We looked for a crystal among 17 crystals that contain tin whose volume per atom is 21.670 Å³, within 0.500 Å³, calculating one candidate at a time using PBE+D3(BJ) in VASP.

For each candidate the mean atomic mass is already known. It is listed here.

| candidate | mean atomic mass (u) |
|---|---|
| NbSnSeS3 (Pm) | 64.46 |
| ZnSnO2 (Pmm2) | 54.02 |
| TiSnF8 (Cmmm) | 31.86 |
| HfSnSe3S (P3m1) | 94.36 |
| SnTeS (P-3m1) | 92.79 |
| Hf2Sn2SeS7 (P3m1) | 74.82 |
| TaSn2Se3S3 (P3m1) | 83.50 |
| GeSn2O2 (I-4m2) | 68.41 |
| Sn3Se5S (P3m1) | 87.01 |
| MgSnN2 (P-6m2) | 42.76 |
| NbSnTe4 (P-3m1) | 120.34 |
| HfSn3SeS7 (P3m1) | 69.83 |
| Pt3Sn2Se8S2 (P-3m1) | 101.24 |
| Sn2TeSe2S (P-3m1) | 92.50 |
| TiSn3Se8 (C2/m) | 86.31 |
| SnS2 (Fd-3m) | 60.94 |
| GeSnP2 (R3m) | 63.32 |

Among crystals that contain tin, a higher mean atomic mass has mostly gone with a larger volume per atom in earlier results, and the search uses this. The search begins with TaSn2Se3S3, which gives 22.513 Å³. Since the value is too high, the next candidate should have a lower mean atomic mass. That is HfSn3SeS7, at 69.83 u, and it yields 22.671 Å³. Here HfSn3SeS7 moved the result away from the target, against expectation from the rule of thumb. The mean atomic mass alone does not settle it, and we go on. Since the value is too high, the next candidate should have a lower mean atomic mass. That is NbSnSeS3, at 64.46 u, and it yields 21.977 Å³. That matches the target of 21.670 Å³, and the search ends with this crystal.